## Band gap of ZrHf3O8 (Cmmm) as a function of pressure

The pressure at which ZrHf3O8 (Cmmm) attains a band gap of 3.58 eV, within 0.01 eV, is sought through calculations with optB88-vdW in CP2K 2026.2. Results are available solely for 0, 5, 10 and 15 GPa.

The search starts at 0 GPa, with 3.52 eV.

Since the result at the extreme setting was already too low, the search continues on the one remaining side with 10 GPa, which gives 3.63 eV.

A straight line through the last two runs reaches the target at about 5.5 GPa, and the nearest available setting, 5 GPa, gives 3.58 eV.

As this lies within the tolerance, no further runs are needed. The search took three runs.